### Matching a target transverse speed of sound within a set of crystals that contain vanadium

The task is to identify, among 10 crystals that contain vanadium, a crystal whose transverse speed of sound equals 3.936 km/s within 0.070 km/s. Calculations are performed with SevenNet-l3i5 in SevenNet for one candidate at a time. Already available for every candidate is the mean atomic mass, listed in the following table.

\begin{tabular}{lr}
\hline
candidate & mean atomic mass (u) \\
\hline
TiVSi4 (F222) & 35.19 \\
VCr2N3 (R32) & 32.83 \\
V6AlAs (Pm-3) & 50.94 \\
VIr3 (Cu3Au type) & 156.90 \\
TaVN2 (Imm2) & 64.98 \\
Ta5VN6 (P-62m) & 86.64 \\
V6InSn (Pm-3) & 67.40 \\
V2MnFe (P4/mmm) & 53.17 \\
Nb2VCN2 (I4mm) & 46.13 \\
VCo3N (Pm-3m) & 48.35 \\
\hline
\end{tabular}

For crystals that contain vanadium, earlier results indicate that a higher mean atomic mass mostly comes with a lower transverse speed of sound, so the next candidate is picked accordingly.

1. As the first candidate we take TaVN2. Its transverse speed of sound comes out at 3.250 km/s.
2. To raise the value toward the target, a crystal with a lower mean atomic mass is chosen next: VCr2N3, at 32.83 u, which gives 5.261 km/s.
3. From the last two results on a straight line, the target lies at about 54.01 u in mean atomic mass. The run on V2MnFe (53.17 u) gives 2.351 km/s.
4. By a straight line through the last two results, the target lies near a mean atomic mass of 42.09 u. Nb2VCN2 comes closest among the rest (46.13 u) and gives 3.989 km/s.

The crystal therefore matches the target within the tolerance and is the one the search was looking for.